## Selecting a crystal by its substitution energy from among mercury-doped crystals that contain cadmium

We search 8 mercury-doped crystals that contain cadmium for one whose substitution energy equals 0.37 eV within 0.02 eV. Each candidate requires a calculation with r2SCAN, carried out in the unnamed plane-wave code.

The table below lists the change in volume per atom of every candidate, taken from earlier calculations.

\begin{tabular}{lrrr}
\hline
candidate & crystal structure & defect & change in volume (\%) \\
\hline
CdTe & P3\_121 & Hg-doped, cell of 24 atoms & 0.1 \\
CdSe & zinc blende & Hg-doped, cell of 32 atoms & 0.2 \\
CdSiAs2 & I-42d & Hg-doped, cell of 40 atoms & 0.0 \\
ZnCdSi2As4 & I-4 & Hg-doped, cell of 64 atoms & 0.7 \\
Zn4CdTe4Se & Imm2 & Hg-doped, cell of 50 atoms & 0.1 \\
Sc6InCd & P-6m2 & Hg-doped, cell of 48 atoms & -0.4 \\
Ga4CdO7 & C2/c & Hg-doped, cell of 24 atoms & 2.4 \\
BeCdGe2P4 & I-4 & Hg-doped, cell of 40 atoms & -0.1 \\
\hline
\end{tabular}

For mercury-doped crystals that contain cadmium, earlier results indicate that a larger change in volume per atom mostly goes with a higher substitution energy, and the choice of candidates is guided by this. The first candidate is Hg-doped CdTe, and its substitution energy comes out as 0.74 eV. Since the value lies above the target, Hg-doped CdSiAs2 follows, with its smaller change in volume per atom of 0.0 %. It yields 0.64 eV. Too high. We move to a smaller change in volume per atom and take Hg-doped BeCdGe2P4, whose change in volume per atom is -0.1 %. The result is 0.58 eV. The result exceeds the target. The next candidate therefore has a smaller change in volume per atom: Hg-doped Sc6InCd (-0.4 %), which gives 0.38 eV. Since this is within the tolerance, this crystal is the one that was looked for.